Problem: find the pressure for which the density of LiYS2O8 (Amm2) is 3.606 g/cm³, within 0.030 g/cm³. Method: calculations with PET-OMat-S+D3(BJ), carried out in UPET. The available settings are 0, 5, 10 and 15 GPa, and no other values can be run.

We start at 0 GPa. The result is 3.375 g/cm³. The value so far is too low. Since pressure raises the density, the next setting to try is 5 GPa, which gives 3.591 g/cm³. The search is therefore complete after two runs, with the result within the tolerance.